Among 14 crystals that contain platinum, a crystal with a density of 7.835 g/cm³, within 0.300 g/cm³, is sought. Candidates are calculated one after the other with SevenNet-0 in SevenNet. Known values of the mean atomic mass are available for every candidate, as listed here.

```
candidate	mean atomic mass (u)
PtSn4 (Ccce)	134
CoNi2PtSi4 (P2_1/m)	60
Nb6PdPt (P4/mmm)	107
MgPtSb (half-Heusler)	114
Ni3PtSi4 (Pm)	60
CoNiPt2Si4 (Pm)	78
Co2NiPt3 (C2/m)	127
Ti6PdPt (P4/mmm)	74
Fe2PdPt (Cmmm)	103
MnFeNiPt (P2/m)	91
YPtBi (P4_2/mmc)	164
TiAu3Pt5 (Imm2)	179
Co6PdPt (P4/mmm)	82
PtSi (zinc blende)	112
```

Earlier results for crystals that contain platinum show that those with a higher mean atomic mass mostly have a higher density. This trend is used to guide the choice of candidates.

A first calculation was made for Co2NiPt3, giving 15.483 g/cm³. Since the result was too high, CoNi2PtSi4 was chosen next for its lower mean atomic mass of 60 u. A value of 7.822 g/cm³ was obtained. A value of 7.822 g/cm³, obtained for CoNi2PtSi4, meets the target of 7.835 g/cm³, so no further candidates were calculated after two runs.